Among 11 crystals of three elements, is there one whose mean nearest-neighbour distance comes to 2.631 Å, within 0.020 Å? The mean nearest-neighbour distance of each candidate is worked out in turn, using r2SCAN+rVV10 in VASP 6.6.1.

The table below gives the mean atomic mass, already known, for each of the candidates.

| candidate | structure | mean atomic mass (u) |
|---|---|---|
| MoSnSe4 | P3m1 | 88 |
| CdSnSe2 | P-6m2 | 97 |
| ZnSn4S5 | I4/mmm | 70 |
| Ga2InAs3 | P3m1 | 80 |
| Lu2Pd2Pb | P4/mbm | 154 |
| AlPSe4 | I-4 | 62 |
| BaSn3O4 | Cm | 70 |
| In2PN | P-3m1 | 69 |
| YIn3N4 | Pm-3m | 61 |
| YAgS2 | P-42_1m | 65 |
| Ge2SnC | P3m1 | 69 |

The choice is guided by what earlier results show for crystals of three elements: those with a higher mean atomic mass mostly also have a larger mean nearest-neighbour distance.

First up is Ga2InAs3: its mean nearest-neighbour distance comes out at 2.472 Å.

The result falls short, pointing to a crystal with a higher mean atomic mass. We take CdSnSe2, at 97 u, and obtain 2.668 Å.

A straight line through the last two points suggests a mean atomic mass near 94 u. Of those left, MoSnSe4 (88 u) comes closest, and yields 2.625 Å.

That settles it: this is the crystal that meets the target of 2.631 Å.